Search for a target electron affinity among single layers

Calculations with PBEsol in VASP, made for one candidate at a time, are used to identify which of 11 single layers has an electron affinity of 3.475 eV, within 0.070 eV. The geometries come from an earlier relaxation with PBE.

For each candidate, the band gap is known from earlier calculations and is given here.

```
candidate    band gap (eV)
GeSe                 1.082
Al2SeS               1.954
Ge2SeS               1.244
Sn2Se3S              0.752
MnZnCl4              1.796
GaBi2SbTe6           0.308
Hf4Se7S              0.580
ZrSn3S8              0.664
WMoTe4               1.070
InS                  1.944
BiSb5Te3Se6          0.734
```

Among single layers, a larger band gap has mostly gone with a smaller electron affinity in earlier results. The choice of candidate follows this.

Calculation begins with GaBi2SbTe6, which gives 4.820 eV. The value is above the target. Moving to a larger band gap, the search turns to Ge2SeS (1.244 eV), which gives 3.484 eV. With this value inside the tolerance, the search is complete after two runs.